# Which of the crystals that contain gallium has the wanted mean nearest-neighbour distance

Which of 17 crystals that contain gallium has a mean nearest-neighbour distance of 2.53 Å, within 0.03 Å? The mean nearest-neighbour distance is calculated with PET-MAD-S 1.6 in UPET, one candidate at a time. Each candidate's mean atomic mass is already available, as the table shows.

```json
[
  {"candidate": "NbGa6W2", "structure": "C222", "mean atomic mass (u)": 97.66},
  {"candidate": "LaSc2Ga3N6", "structure": "P3m1", "mean atomic mass (u)": 43.50},
  {"candidate": "LiGa2Pt", "structure": "Heusler", "mean atomic mass (u)": 85.37},
  {"candidate": "YSc2Ga2N5", "structure": "I4mm", "mean atomic mass (u)": 38.83},
  {"candidate": "GaSbTeS2", "structure": "Imm2", "mean atomic mass (u)": 76.64},
  {"candidate": "GaAlAs2", "structure": "Cm", "mean atomic mass (u)": 61.64},
  {"candidate": "Ga2AsN", "structure": "P-4m2", "mean atomic mass (u)": 57.09},
  {"candidate": "Al4GaSb5", "structure": "Imm2", "mean atomic mass (u)": 78.65},
  {"candidate": "Ga4Sb3N", "structure": "P-43m", "mean atomic mass (u)": 82.27},
  {"candidate": "Ga3In4As7", "structure": "C2", "mean atomic mass (u)": 85.21},
  {"candidate": "Al3GaB2N6", "structure": "P31m", "mean atomic mass (u)": 21.36},
  {"candidate": "Al2Ga", "structure": "Immm", "mean atomic mass (u)": 41.23},
  {"candidate": "ZnGa4CdSe8", "structure": "C2", "mean atomic mass (u)": 77.75},
  {"candidate": "Ga5Tl3C6", "structure": "Pm", "mean atomic mass (u)": 73.84},
  {"candidate": "Ga2GeTe4", "structure": "I-4m2", "mean atomic mass (u)": 103.21},
  {"candidate": "Y2GaIn3N6", "structure": "Cm", "mean atomic mass (u)": 56.34},
  {"candidate": "GaCuSe2", "structure": "P4/mmm", "mean atomic mass (u)": 72.80}
]
```

In crystals that contain gallium, as earlier results show, the mean nearest-neighbour distance is mostly larger where the mean atomic mass is higher. This points to which candidate to take.

1. For the first candidate, Ga4Sb3N, the calculation gives 2.28 Å.
2. Since the value is too low, we choose Ga2GeTe4, whose mean atomic mass is higher, at 103.21 u. Its result is 2.74 Å.
3. From a straight line through the two latest results, we expect the target near a mean atomic mass of 93.65 u. The nearest remaining candidate is NbGa6W2, with 97.66 u, which gives 2.61 Å.
4. A straight line through the last two results puts the target at a mean atomic mass of about 94.24 u. Among the remaining candidates, LiGa2Pt comes nearest, with 85.37 u, and gives 2.64 Å.
5. The result for LiGa2Pt moved away from the target, against the rule of thumb, so the mean atomic mass is not all that counts. The search continues. To bring the value down, we pick a crystal whose mean atomic mass is lower: Ga3In4As7, at 85.21 u. The result is 2.52 Å.

No further crystals need to be checked, since this one is within the tolerance of the target.